Which of 9 crystals that contain sodium has a density of 4.063 g/cm³, within 0.080 g/cm³, is determined with PBE in VASP, the density being calculated for one candidate at a time.

The table below gives the mean atomic mass, which is known beforehand for each candidate.

```
candidate            mean atomic mass (u)
Na2ClF (R-3m)                       25.11
NaCl (Cmcm)                         29.22
Na2Rh (CdI2 type)                   49.63
Na4BI (F-43m)                       38.28
BaNa2MnP2O8 (P-3m1)                 30.58
NaTi2B6 (Fm-3m)                     20.40
NaHf (rock salt)                   100.74
NaF (rock salt)                     20.99
NaBe4 (P-3m1)                       11.81
```

Earlier results for crystals that contain sodium show that a higher mean atomic mass mostly goes with a higher density. This is used to guide the choice.

The search starts with Na2ClF, giving 2.357 g/cm³. As the value is too low, Na2Rh is calculated next, its mean atomic mass being higher at 49.63 u. The result is 4.117 g/cm³. This crystal matches the target of 4.063 g/cm³, and the search is stopped.